# Finding a crystal with a given surface energy among films that contain aluminium

Among 11 films that contain aluminium, which one has a surface energy close to 0.954 J/m²? We accept anything within 0.020 J/m². Each run is an HSE06 calculation in the unnamed plane-wave code. From earlier calculations, we already know the mean nearest-neighbour distance of each candidate. Here they are.

```
candidate,crystal structure,film,mean nearest-neighbour distance (Å)
Al2Ga3SbP4(11-20),R3m,3.9 Å,2.3221
AlCu2BS4(100),I-4,7.6 Å,2.0262
SrAlGaS4(101),P4/nbm,9.2 Å,2.3106
AlCuO2(10-10),P6_3/mmc,12.3 Å,1.8559
SrAlGaSe4(101),P4/nbm,9.6 Å,2.4498
AlWO4(110),C2/m,4.8 Å,1.8234
AlSiP3(001),Pnma,9.1 Å,2.2358
Sr3Al2O6(101),I4/mmm,3.7 Å,1.9874
Al2CuAgTe4(100),I-42m,9.1 Å,2.5642
ZnAl4As4Se(11-20),R3m,8.0 Å,2.4142
GaAlSb2(110),I-42d,13.0 Å,2.6508
```

Earlier results for films that contain aluminium show a trend. Those with a larger mean nearest-neighbour distance mostly have a lower surface energy. We use this to guide the choice. First up is AlSiP3(001), which gives 0.736 J/m². That is too low. So we want a crystal whose mean nearest-neighbour distance is smaller. We take Sr3Al2O6(101), with a mean nearest-neighbour distance of 1.9874 Å. It gives 0.919 J/m². Draw a straight line through the last two results. It puts the target at a mean nearest-neighbour distance of about 1.9399 Å. Of the crystals left, AlCuO2(10-10) comes nearest, at 1.8559 Å. It gives 0.960 J/m². That result falls inside the tolerance. The search ends here with this crystal, after three runs.